Among 15 crystals that contain phosphorus, we are looking for a band gap of 1.86 eV, within 0.09 eV, calculating one candidate after another with HSE06@PBE in GPAW 26.7.0. For the geometry, we relied on structures relaxed earlier with PBEsol.

Below is the mean atomic mass for every candidate, known before the search starts.

```
candidate	structure	mean atomic mass (u)
AlGa5As4P2	P1	61
AlIn2P3	I-4m2	58
Al2GaP3	Cc	36
Ca3BiPO8	R3m	38
Li4PCl	R-3m	16
Mg2PBr	P-6m2	40
NaLaZnCd3P4	Pm	69
NaZnP	half-Heusler	40
AgP2	P2_1/c	57
Ga5InP6	R3	54
YAlGa2P4	Pm	47
Sr3SbP	Pmm2	83
GaPO4	C222_1	27
Al2Ga2Sb3P	Amm2	74
Al3As2P	Imm2	44
```

Among crystals that contain phosphorus, a higher mean atomic mass has mostly gone with a smaller band gap in earlier results, so that is our guide here.

1. We began with GaPO4, whose band gap comes out at 6.51 eV.
2. That is too high, so we moved to a crystal with a higher mean atomic mass: Sr3SbP, at 83 u. It gives 0.81 eV.
3. A straight line through the last two results puts the target at a mean atomic mass of about 73 u. Of the candidates left, Al2Ga2Sb3P comes closest, with 74 u, and it gives 0.79 eV.
4. For Al2Ga2Sb3P the result moved away from the target, which shows that the mean atomic mass alone does not settle it. The search continues. To bring the value up to the target, we chose a crystal with a lower mean atomic mass, namely AlGa5As4P2 at 61 u. The result is 1.85 eV.

With that, we have found the crystal we wanted, and no further candidates need checking.